### Screening crystals that contain phosphorus for a target minimum direct gap

The goal was to identify which of 12 crystals that contain phosphorus has a minimum direct gap of 3.37 eV to within 0.07 eV. For this purpose, the minimum direct gap was calculated with WC in FLEUR MaX-R8.1, one candidate after another. Structural relaxation had been carried out separately with PBEsol before the properties were computed.

As a guide to the search, the table below lists the mean atomic mass of each candidate, which is already known.

| candidate | mean atomic mass (u) |
|---|---|
| SrZn2P2 (P-3m1) | 56.1 |
| AlAgAs2P2 (C2) | 57.8 |
| GaP (R-3m) | 50.3 |
| In3AsP2 (Cc) | 80.2 |
| AlCuAs2P2 (C2) | 50.4 |
| Ga4As3P (P-4m2) | 66.8 |
| GaInP2 (P-4m2) | 61.6 |
| GaAlP2 (P3m1) | 39.7 |
| Al6AsP5 (P3m1) | 32.6 |
| BP (zinc blende) | 20.9 |
| AlGa2SbP2 (I-4m2) | 58.4 |
| Al3As2P (I-4m2) | 43.6 |

For crystals that contain phosphorus, a higher mean atomic mass has mostly been found alongside a smaller minimum direct gap in earlier results, which informed the order in which candidates were examined.

The initial calculation, for AlGa2SbP2, gives 0.45 eV. This is below the target, so we turned to a crystal with a lower mean atomic mass, namely BP (20.9 u), which gives 3.41 eV. Its value matches the target of 3.37 eV within the tolerance, so this is the crystal that was sought.